To find which of 9 crystals that contain germanium comes within 0.70 Å³ of a volume per atom of 8.84 Å³, I ran PBEsol in GPAW 26.7.0 for one candidate at a time.

The mean atomic mass of each candidate is already known and is listed below.

| candidate | mean atomic mass (u) |
|---|---|
| Ge2Bi2Te4Se (Cm) | 128.07 |
| Si2GeO6 (Cm) | 24.98 |
| GeSn3O8 (Pmmm) | 46.40 |
| Ge3C (Imm2) | 57.48 |
| Lu4PdGe8 (Pmm2) | 106.72 |
| Ti3NbSi2Ge2 (Pmmm) | 54.74 |
| MgSi2GeP4 (I-4) | 34.63 |
| Si2Ge3Sn (Imm2) | 65.46 |
| Hf3Ge4Sn (P-43m) | 118.09 |

In earlier results for crystals that contain germanium, the volume per atom was mostly larger where the mean atomic mass was higher. I took this as the guide for the search.

The first candidate is Ge2Bi2Te4Se, with a volume per atom of 30.37 Å³.

Since the value is too high, the next choice is Si2GeO6, whose mean atomic mass is lower at 24.98 u. The result is 8.83 Å³.

This is the crystal in question. The search is finished after two runs.